## Target strain normal to the plane for Ba2TiSnO6 (Pmm2): search over biaxial strain in the (001) plane

At which biaxial strain in the (001) plane does the strain normal to the plane of Ba2TiSnO6 (Pmm2) reach −0.93 %, within 0.20 %? We answer this with CHGNet 0.3.0+D3(BJ) calculations in the chgnet package. The setting can take the values -2, -1, +1 and +2 %, and runs at intermediate settings are not possible.

We start at −2 % and obtain 2.01 %. Setting +1 % is tried next and gives −0.83 %. The choice follows from the last result being too high, since a crystal that is stretched in a plane usually gets thinner across it. That meets the target of −0.93 % within the tolerance. The search ends after two runs.